FeNiPdPt (Pmmm): which strain along [001] under uniaxial stress gives a volume per atom of 13.507 Å³, to within 0.009 Å³? Calculations with PET-OMat-S in UPET 0.3.1 should answer this. Only -2, -1, 0, +1 and +2 % can be run, and nothing else is available.

Run 1, at 0 %, gives 13.589 Å³.

The result is too high, and stretching a crystal usually gives it more volume. Moved to −1 % accordingly, which gives 13.547 Å³.

A straight line through the last two runs reaches the target at about −2.0 %. Nearest available setting is −2 %, which gives 13.501 Å³.

Inside the tolerance, so search finished. Total: three runs.